# The biaxial strain in the (111) plane at which SrTe (rock salt) reaches a chosen volume per atom

This section determines the biaxial strain in the (111) plane for which SrTe (rock salt) attains a volume per atom of 36.95 Å³, to within 0.06 Å³, using PBEsol calculations in GPAW. For this question, the available settings are 0, +1.2, +2.4 and +3.6 %. Runs at any setting in between cannot be made.

Starting at 0 %, the calculation returns 36.08 Å³. So far the value is too low. Since stretching a crystal usually gives it more volume, the next setting should lie on the side that corrects this, and +1.2 % was chosen. It gave 36.53 Å³.

By a linear estimate from the two most recent runs, the target lies at about +2.3 %. The calculation at the nearest available setting, +2.4 %, gives 36.96 Å³. This is within the tolerance, and the search ends here after three runs.